## Finding the strain along [010] under uniaxial stress that gives NbW3Se4S4 (Pm) the wanted volume per atom

At what strain along [010] under uniaxial stress does the volume per atom of NbW3Se4S4 (Pm) come to 19.736 Å³, to within 0.020 Å³? I looked for it with r2SCAN+D3(BJ), run in VASP. At the moment the only settings I can compute are -1.5, -0.75, 0, +0.75 and +1.5 %.

At 0 %, the first result is 19.572 Å³. Right now the value is too low. Since stretching a crystal usually gives it more volume, I moved to +1.5 %. The value there is 19.749 Å³. This is close enough to 19.736 Å³. The search ends after two runs. By interpolation between the runs, 19.736 Å³ falls at about +1.390 %.